## Selection of a crystal with a given ionisation energy from films that contain strontium

An ionisation energy of 4.94 eV, to within 0.10 eV, is sought among 8 films that contain strontium. One candidate at a time is calculated with HSE06@PBE in GPAW 26.7.0. Structural relaxation was carried out in advance with PBE. Earlier calculations have given the band gap for every candidate. These values are collected below.

```
candidate	crystal structure	film	band gap (eV)
Sr2IBrCl2(11-20)	R3m	4.8 Å	5.1
BaSrO2(11-20)	–	8 Å, Ba at the surface	3.0
SrHfCO(11-20)	R3m	5.2 Å	0.9
Sr2ZrHfO6(001)	P2_1/c	8.8 Å	5.1
SrH2(111)	fluorite	6.8 Å	3.1
SrAgSeF(100)	P4/nmm	10.5 Å	1.6
BaSrCl2F2(110)	Imma	8.6 Å	6.4
SrZnCdP2(0001)	–	15 Å, Zn at the surface	1.2
```

For films that contain strontium, a higher ionisation energy has mostly been found together with a larger band gap in earlier results, and candidates are chosen on this basis. For Sr2IBrCl2(11-20), the first candidate, an ionisation energy of 7.06 eV is calculated. As the value lies above the target, BaSrO2(11-20) is selected, having a smaller band gap of 3.0 eV. It gives 4.10 eV. A straight line through the last two results puts the target at a band gap of about 3.6 eV. Of the candidates left, SrH2(111) comes nearest, at 3.1 eV. It gives 4.98 eV. This crystal is accordingly taken as the one that was looked for, and no further crystals are examined.